We want the share of Pt replaced by Ag at which Pt (fcc) has a bulk modulus of 235.99 GPa, with a tolerance of 9.00 GPa. Each run is a PBEsol calculation in VASP. Only the following settings can be used in a run: 0, 25, 50, 75 and 100 %.

The first setting tried is 100 %, which gives 119.24 GPa. The result of the first run, made at the edge of the range of settings, was below the target. This leaves settings on one side only. Of these, 75 % is run next, with the result 152.99 GPa. A linear estimate from the last two runs puts the target near 14 %. We use the closest available setting, 25 %. It gives 241.29 GPa. This lies within the tolerance around the target, and the search is complete after three runs.